For Cu2SeS (P3m1), the biaxial strain in the (0001) plane is varied until the volume per atom comes within 0.05 Å³ of 18.29 Å³, with each setting calculated in GPAW at the PBEsol level. Calculations can be performed only at -1, 0, +1 and +2 %.

The search is started at −1 %, where 17.59 Å³ is found.

So far the result is too low. It is known that stretching a crystal usually gives it more volume. The search is therefore moved to +1 %, and 18.12 Å³ is obtained.

A straight line through the last two runs reaches the target at about +1.6 %. The nearest available setting, +2 %, is used next and gives 18.39 Å³.

A setting within the tolerance is not found. The results for the adjacent settings +1 % and +2 % lie on either side of the target of 18.29 Å³, each outside the tolerance. Of the two, +2 % is closer, at 18.39 Å³. The target is estimated to be reached at about +1.6 % by a straight line between them.

The runs described in this section are collected below in the sequence in which they were made.

```
strain (%)  volume per atom (Å³)
−1                         17.59
1                          18.12
2                          18.39
```